**Search over pressure for a specified density of Bi3Sb2Te5 (R-3m)**

Using PBEsol in VASP, runs on Bi3Sb2Te5 (R-3m) are made at several values of pressure until the density comes to 8.529 g/cm³, within 0.050 g/cm³. It should be recorded that runs were possible at 0, 1.5, 3, 4.5 and 6 GPa and at no other settings.

The first run, at 0 GPa, gave 8.065 g/cm³. Since the value so far is too low and pressure raises the density, the search continued with 1.5 GPa. This run gave 8.304 g/cm³.

A straight line through the last two runs reaches the target at about 2.9 GPa. The nearest available setting, 3 GPa, gave 8.530 g/cm³. The run at 3 GPa gives 8.530 g/cm³, which satisfies the target. This concludes the search, which required three runs.